Finding a crystal with the right maximum zone-centre phonon frequency without LO shift among crystals that contain lead

Our goal is to find, among 12 crystals that contain lead, a crystal with a maximum zone-centre phonon frequency without LO shift of 915.51 cm⁻¹, to within 30.00 cm⁻¹. The maximum zone-centre phonon frequency without LO shift is calculated with PET-OMat-S+D3(BJ) in UPET, one candidate at a time.

From earlier calculations, we already know the mean nearest-neighbour distance of each candidate:

```
candidate    structure  mean nearest-neighbour distance (Å)
ZnPbTe2          P-6m2                               2.7911
TiCu2PbSe4         I-4                               2.4723
MgZn3Pb2Se6       P31m                               2.5526
Cs2GePbI6        Fm-3m                               3.2424
Rb2SnPbCl6      P4/mmm                               3.0080
HgPbTe2           P3m1                               2.8973
HgPbSe2           P3m1                               2.7240
SiPbN2            P3m1                               1.8892
HgPbS2            P3m1                               2.5960
Si3PbC4           P3m1                               1.9103
Cs2SnPbCl6        P4/m                               2.9659
Li8PbO6            R-3                               1.9134
```

Earlier results give a useful rule for crystals that contain lead: where the mean nearest-neighbour distance is larger, the maximum zone-centre phonon frequency without LO shift is mostly lower. We let this guide the choice.

The first candidate is Rb2SnPbCl6, which gives 246.89 cm⁻¹. With the value below the target, Li8PbO6 is tried next for its smaller mean nearest-neighbour distance of 1.9134 Å. The result is 638.82 cm⁻¹. This is below the target. The next crystal is SiPbN2, whose mean nearest-neighbour distance of 1.8892 Å is smaller. It gives 918.75 cm⁻¹. So this crystal is the one we wanted, and we are done.